This search looks among 10 crystals of three elements for a band gap of 2.04 eV within 0.20 eV. Each candidate is calculated in turn with HSE06+SOC in the unnamed plane-wave code.

The table gives the known mean atomic mass of every candidate.

```
candidate,structure,mean atomic mass (u)
RbZnF3,cubic perovskite,41.6
CsPbF3,cubic perovskite,79.4
CsCdCl3,cubic perovskite,70.3
CsPbCl3,cubic perovskite,89.3
BaZrO3,cubic perovskite,55.3
CsPbI3,cubic perovskite,144.2
LaAlO3,cubic perovskite,42.8
NH4Br,P-43m,16.3
CsSnI3,P4/mbm,126.5
CdIn2Se4,I-4,94.0
```

For crystals of three elements, earlier results indicate that band gap mostly falls where mean atomic mass is higher. The search uses this to pick candidates.

The search begins with CsCdCl3, which gives 3.18 eV. Since the result is too high, CsPbCl3 is chosen next for its higher mean atomic mass of 89.3 u, and it gives 1.31 eV. From the last two results, a straight line points to a mean atomic mass of about 81.9 u. Closest to that is CsPbF3, with 79.4 u, which gives 2.52 eV. With three runs completed, the search comes to an end without finding the wanted crystal. Both the results and the rule behind the search point to a mean atomic mass between 79.4 u and 89.3 u. Among the candidates not yet computed, none has a value in that interval. The best result remains CsPbF3's, with 2.52 eV.